Target: a transverse strain of 0.42 % ± 0.04 % for W2Mo2Te7S (Pm), by adjusting the strain along [100] under uniaxial stress. Calculations: rev-vdW-DF2, VASP 6.6.1. Runs are restricted to -2, -1, +1 and +2 %, and no other settings can be requested.

A first run at +1 % yields −0.20 %. A crystal that is stretched in one direction usually shrinks across it. With the value so far too low, the search continues at −1 %, which yields 0.20 %. The last two runs, joined by a straight line, point to about −2.1 %. The closest setting we can use is −2 %, giving 0.42 %. The result lies within the tolerance, and the search ends after three runs.

The following table gives every run from this page in the order it was made.

| strain (%) | transverse strain (%) |
|---|---|
| 1 | −0.20 |
| −1 | 0.20 |
| −2 | 0.42 |